Sought: which of 12 films with (110) faces has an ionisation energy of 3.79 eV, within 0.20 eV. The ionisation energy is calculated with r2SCAN in the unnamed plane-wave code, one candidate at a time. The candidates and their mean nearest-neighbour distance, taken from earlier calculations:

| candidate | crystal structure | film | mean nearest-neighbour distance (Å) |
|---|---|---|---|
| BeO(110) | P4_2/mnm | 11.4 Å | 1.58 |
| Si2N2O(110) | Cmc2_1 | 18.8 Å | 1.65 |
| TiO2(110) | C2/m | 10.6 Å | 1.82 |
| Rb2Se(110) | antifluorite | 5.7 Å | 3.35 |
| Cd2Ge2As3N(110) | – | 8 Å, N at the surface | 2.21 |
| Mg2As2O7(110) | C2/m | 10.4 Å | 1.74 |
| KNaSe(110) | half-Heusler | 10.3 Å | 2.99 |
| MgHgTe2(110) | I-42d | 6.8 Å | 2.76 |
| CaMgGe(110) | half-Heusler | 4.8 Å | 2.78 |
| Bi2SeO6(110) | Ccce | 5.3 Å | 1.86 |
| SrCl2(110) | fluorite | 17.1 Å | 2.97 |
| AlAgSe2(110) | I-42d | 10.7 Å | 2.42 |

Previous results for films with (110) faces indicate that a larger mean nearest-neighbour distance mostly comes with a lower ionisation energy. Candidates were chosen with this in mind.

The first candidate is Si2N2O(110), with an ionisation energy of 6.92 eV. The value lies above the target. A larger mean nearest-neighbour distance is therefore sought, and MgHgTe2(110), at 2.76 Å, gives 5.53 eV. Since the last value exceeds the target, a candidate with a larger mean nearest-neighbour distance is chosen. Rb2Se(110) (3.35 Å) gives 3.24 eV. The value lies below the target. A smaller mean nearest-neighbour distance is therefore sought, and KNaSe(110), at 2.99 Å, gives 3.89 eV. The target of 3.79 eV is met by this crystal. The search is complete after four runs.